Using Quantum ESPRESSO with PBE, candidates among 14 crystals of space group P3m1 are calculated one by one until one has a minimum direct gap of 1.85 eV, within 0.10 eV. Earlier calculations give the mean nearest-neighbour distance of each candidate:

```
candidate,mean nearest-neighbour distance (Å)
LuBiO3,2.287
Ca2Zn2SeS3,2.512
SnPb2Se2S,2.993
Si5Ge,2.374
YAl5N6,1.933
BaLiLaHf3O9,2.137
MgZn3Se2S2,2.411
CaZnCd2O4,2.141
ZrSi3O8,1.648
Si3PbC4,1.924
ZnHgSnTe3,2.820
AlBAs2,2.204
MgCd2TeSe2,2.671
MgZn5O6,1.997
```

For crystals of space group P3m1, earlier results link a larger mean nearest-neighbour distance with a smaller minimum direct gap in most cases. Candidates are picked with this in mind.

For ZnHgSnTe3, taken first, the minimum direct gap is 0.42 eV. To bring the value up, MgZn3Se2S2 is chosen (mean nearest-neighbour distance 2.411 Å, smaller). Result: 1.61 eV. By a straight-line estimate the target lies at a mean nearest-neighbour distance of about 2.329 Å. Next is LuBiO3 (2.287 Å), the closest left: 1.84 eV. This is the crystal that was looked for, so the search stops here.